### Searching point defects in crystals that contain bromine for a given substitution energy

Calculations with MACE-MPA-0+D3(BJ) in MACE, done one candidate at a time, were used to find which of 9 point defects in crystals that contain bromine has a substitution energy of -2.5 eV, within 0.1 eV. For reference, here is the distance to the site's neighbours of every candidate, taken from earlier calculations:

```
candidate	crystal structure	defect	mean distance to neighbours (Å)
SbSBr	Pnma	Te-doped, cell of 24 atoms	2.95
LaBr3	P6_3/m	Se-doped, cell of 24 atoms	3.44
MgBr2	CdI2 type	Te-doped, −0.5% biaxial strain in the (0001) plane, cell of 27 atoms	2.77
CdHgBr4	P-4m2	Ag-doped, +2% biaxial strain in the (001) plane, cell of 24 atoms	2.67
Te6Br2O11	Cmcm	Al-doped, cell of 38 atoms	1.78
Cs2SnI5Br	I4mm	Sb-doped, cell of 36 atoms	2.97
ZnSnBr6	–	Al-doped, sheet, cell of 32 atoms	2.54
CdHgI2Br2	P-4m2	Se-doped, cell of 24 atoms	2.57
Rb2IBr	P4/mmm	Se-doped, cell of 32 atoms	3.35
```

The choice is guided by earlier results for point defects in crystals that contain bromine, where a larger distance to the site's neighbours mostly came with a higher substitution energy. Se-doped CdHgI2Br2 first: 1.5 eV. Too high, so next a crystal with a smaller distance to the site's neighbours: Al-doped Te6Br2O11 (1.78 Å), which gives -2.5 eV. This crystal meets the target within the tolerance. Total: two runs.